# Finding a crystal with a target density of states near the Fermi level among crystals that contain niobium

This search runs through 12 crystals that contain niobium, one RPBE calculation in SIESTA at a time, until a density of states near the Fermi level of 0.556 states/eV per atom, within 0.050 states/eV per atom, turns up. From earlier calculations, the volume per atom of each candidate is known. The values are as follows.

```
candidate           volume per atom (Å³)
TiNbMo (I4mm)                      17.23
ZrNbCl6 (Fm-3m)                    30.60
TaNbN (P4/nmm)                     13.48
TaNbC (R3m)                        14.38
NbRh3 (Cu3Au type)                 15.01
HfNbSi4 (F222)                     15.64
ZrNb3Si4 (Pm)                      16.29
NbIrRu2 (Heusler)                  15.50
Sr2TiNbO6 (P4/mmm)                 13.11
ZrTiNbN3 (Imm2)                    11.13
TaNbAl4Ni2 (Cm)                    15.06
TaNbMo (I4mm)                      17.58
```

Earlier data on crystals that contain niobium suggest that the volume per atom and the density of states near the Fermi level rise together: a larger volume per atom mostly comes with a higher density of states near the Fermi level. The choice of candidates follows this. The search starts with NbIrRu2. Its density of states near the Fermi level is 2.121 states/eV per atom. That is too high, so we pick a crystal with a smaller volume per atom: ZrTiNbN3, with 11.13 Å³. It gives 0.412 states/eV per atom. A straight line through the last two results puts the target at a volume per atom of about 11.50 Å³. Of the remaining candidates, Sr2TiNbO6 comes nearest with 13.11 Å³, and it gives 0.209 states/eV per atom. Against expectation, Sr2TiNbO6 takes the result further from the target. The volume per atom clearly does not settle everything, and the search goes on. Since the value lies below the target, we choose TaNbAl4Ni2 for its larger volume per atom, 15.06 Å³. Its result is 0.792 states/eV per atom. Drawing a straight line through the latest two points, we expect the target at a volume per atom of about 14.27 Å³. TaNbC, with 14.38 Å³, is the nearest choice and returns 0.677 states/eV per atom. Too high. We turn to TaNbN, whose volume per atom is smaller at 13.48 Å³, and obtain 0.585 states/eV per atom. With that, the search finds its crystal and ends.